**Choosing the biaxial strain in the (0001) plane for a target volume per atom in TaNb6N7 (P-6m2)**

Our goal here: a volume per atom of 11.40 Å³ for TaNb6N7 (P-6m2), within 0.04 Å³, by choosing the right biaxial strain in the (0001) plane. All runs are done with PBE in VASP. Runs can only be done at the following settings: -2.4, -1.2, 0, +1.2 and +2.4 %.

The first setting is +1.2 %, which gives 11.16 Å³. A value that is too low has to be corrected, and because stretching a crystal usually gives it more volume, the correction means going to +2.4 %. That run gives 11.38 Å³. The result lies within the tolerance, which completes the search.